# Matching a target elastic constant C44 within a set of crystals of space group P6_3mc

The question is which of 11 crystals of space group P6_3mc reaches an elastic constant C44 of 37.17 GPa within 3.00 GPa. Calculations with PET-OMat-S in UPET 0.3.1 address one candidate at a time.

Earlier calculations give the following values of volume per atom for the candidates.

```
candidate  volume per atom (Å³)
HgS                      26.983
Na6MnO4                  14.182
TiNbC2                   12.884
HfNiGe                   15.734
HfTaFe4                  13.481
ZnS                      20.215
SiSn                     27.977
CdS                      26.151
GeSn3C2                  20.276
Zn2CdSe3                 25.654
TiCrAlC                  12.460
```

Among crystals of space group P6_3mc, a larger volume per atom mostly goes with a lower elastic constant C44, according to earlier results. The search uses this.

Candidate 1, HfTaFe4: elastic constant C44 59.24 GPa. Too high. Next is HfNiGe, with the larger volume per atom of 15.734 Å³, giving 99.89 GPa. Against the rule of thumb, HfNiGe lies further from the target. So volume per atom does not decide alone. The search goes on. A candidate with a larger volume per atom should bring the value down. The next one is CdS, whose volume per atom is 26.151 Å³, and it gives 15.76 GPa. Below target. GeSn3C2, whose volume per atom is smaller at 20.276 Å³, gives 36.50 GPa. This crystal is the one sought. Search complete.